Let's find, for As2Se3 (C2/m), the strain along [010] under uniaxial stress at which the mean nearest-neighbour distance is 2.5540 Å, allowing 0.0005 Å either way. The calculations are done with rev-vdW-DF2 in VASP. Before guessing, remember that the setting can only be -2, -1, 0, +1 and +2 %, because those are the runs we are able to do.

First we try 0 %, which gives 2.5494 Å. Here is the reasoning. The value is too low, and stretching a crystal usually moves its atoms apart. Following that, we pick +1 % and get 2.5516 Å. A linear estimate from the last two runs points to about +2.1 %. Taking the nearest available setting, +2 %, we get 2.5537 Å. So we are within the tolerance of the target and can stop here.